The task is to find the share of O replaced by Se at which CaO (rock salt) has a mean nearest-neighbour distance of 2.789 Å. A deviation of 0.020 Å is allowed. Each run is a calculation with PBEsol, done in VASP 6.6.1. A calculation is possible at 0, 25, 50, 75 and 100 %, but at no other setting.

The first run is at 100 %. It gives 2.938 Å.

Since the first run sits at the end of the range and gives a value that is too high, only one direction is open. We try 50 %. This gives 2.724 Å.

The last two runs define a straight line. On it, the target lies at roughly 65 %. The closest setting we can use is 75 %, which gives 2.842 Å.

The search ends without a match. The results for 50 % and 75 % lie on either side of 2.789 Å. Both miss the tolerance. We report 75 %, which comes closest with 2.842 Å. Drawing a straight line between the two results gives about 64 % for the target.